Calculations with PBEsol in GPAW 26.7.0 are used to find out at which biaxial strain in the (0001) plane the mean nearest-neighbour distance of NaBiS2 (R-3m) equals 2.8521 Å, within 0.0010 Å. Only the following settings are available for runs: 0, +0.75, +1.5 and +2.25 %.

A first calculation at 0 % yields 2.8408 Å. Because stretching a crystal usually moves its atoms apart, a result that is too low points toward +1.5 %. Running at +1.5 %, we obtain 2.8550 Å.

Between 0 % and +1.5 % the value must pass the target. Trying +0.75 %, we get 2.8478 Å. The available settings +0.75 % and +1.5 % are neighbours, and the target of 2.8521 Å lies between their results, yet neither result is within the tolerance. The closest of the two is +1.5 %, with 2.8550 Å. A straight line between the two results reaches the target at about +1.20 %.